This search determines the share of P replaced by N that brings the lattice parameter b of GaP (R-3m) to 3.202 Å (tolerance 0.030 Å). Each run is a PET-OMAD-S calculation in UPET. Runs are available only at 0, 25, 50, 75 and 100 %.

We begin at 50 % and obtain 3.503 Å. The value exceeds the target. With a single point the direction is unknown, so the next run is at 75 %, giving 3.276 Å. The step helped but did not suffice. At 100 %, further along, the result is 3.149 Å. The target of 3.202 Å lies between the results for the neighbouring settings 75 % and 100 %, but neither is within the tolerance. The closest is 100 %, with 3.149 Å. A straight line between the two results reaches the target at about 90 %.